Calculations with r2SCAN+D3(BJ)-ATM in the unnamed code were used to find the strain along [010] under uniaxial stress that brings the density of Ba2ZrTiO6 (P4/mmm) to 6.147 g/cm³ within 0.005 g/cm³. Within this data set, the setting takes the values 0, +1, +2 and +3 % only.

The initial calculation at 0 % yields 6.180 g/cm³.

The value obtained so far is too high, and stretching a crystal usually lowers its density. The search therefore moved to +1 %, where the result is 6.148 g/cm³.

With this result inside the tolerance, the search is complete. It required two runs.